The task was to set the strain along [110] under uniaxial stress so that PbTe (rock salt) had a minimum direct gap of 1.220 eV, within 0.004 eV. Calculations with DD-r2SCANH in VASP answered it. A prior relaxation with HSE06 supplied the crystal structures. The available settings were 0, +1.5, +3 and +4.5 %. No others could be used.

The first run was at +4.5 %. It gave 1.109 eV. The first run had used the setting at one end of the range. Its result was too low. Only settings on one side were left. The next was +3 %. It gave 1.168 eV.

Fitting a straight line to the last two points gave about +1.7 %. At +1.5 %, the nearest available setting, the value was 1.209 eV. That moved toward the target, but too little. We went further, to 0 %. It gave 1.219 eV. The target was 1.220 eV, and this result fell within the tolerance. The search ended.